# A wanted transverse strain for TaNbN2 (P321) by adjusting the strain along [1-100] under uniaxial stress

The question is which strain along [1-100] under uniaxial stress gives TaNbN2 (P321) a transverse strain of 0.293 %, with a tolerance of 0.040 %. PBEsol calculations in VASP 6.6.1 settle it. Only the settings -1.5, -0.75, +0.75 and +1.5 % are available for calculation, and no values in between can be run.

The first run, at +1.5 %, gives −0.385 %. It is known that a crystal that is stretched in one direction usually shrinks across it. Because the current value is too low, the next run used −0.75 % and obtained 0.195 %. The result moved the right way, though not far enough. At −1.5 %, the next run gives 0.394 %. No setting reaches the target. The neighbouring settings −1.5 % and −0.75 % bracket 0.293 %, but neither result is within the tolerance. The closer one is −0.75 %, at 0.195 %, and a straight line between the two results would reach the target at about −1.12 %.